Among 9 films that contain fluorine, the one with an ionisation energy of 11.483 eV, within 0.100 eV, is sought. Candidates are calculated one after another with HSE06@PBE, using GPAW. Structural relaxation preceded these calculations and was performed with PBEsol. Values of band gap from earlier calculations are available for all candidates and are given below.

<table>
<tr><th>candidate</th><th>crystal structure</th><th>film</th><th>band gap (eV)</th></tr>
<tr><td>CaF2(010)</td><td>Pnma</td><td>8.9 Å</td><td>8.54</td></tr>
<tr><td>NaF(110)</td><td>rock salt</td><td>9.8 Å</td><td>6.96</td></tr>
<tr><td>Zr3Si3H2N6F4(010)</td><td>–</td><td>7 Å, H at the surface</td><td>3.96</td></tr>
<tr><td>SrCaF4(110)</td><td>–</td><td>8 Å, Ca at the surface</td><td>7.65</td></tr>
<tr><td>RbSrCO3F(11-20)</td><td>–</td><td>8 Å, O at the surface</td><td>5.23</td></tr>
<tr><td>KF(001)</td><td>rock salt</td><td>5.3 Å</td><td>7.06</td></tr>
<tr><td>LuF3(10-10)</td><td>P-3m1</td><td>16.5 Å</td><td>9.84</td></tr>
<tr><td>SrCdSbF(100)</td><td>P4/nmm</td><td>4.4 Å</td><td>0.89</td></tr>
<tr><td>PbF2(111)</td><td>fluorite</td><td>6.8 Å</td><td>5.70</td></tr>
</table>

Previous results for films that contain fluorine show band gap and ionisation energy rising together in most cases, those with a larger band gap having a higher ionisation energy. This was used to direct the search.

Starting with PbF2(111), the calculated value is 7.505 eV.

This result is too low, so a crystal with a larger band gap is taken next: LuF3(10-10), with 9.84 eV. It gives 11.414 eV.

Its value lies within the tolerance, and it is thus the crystal sought.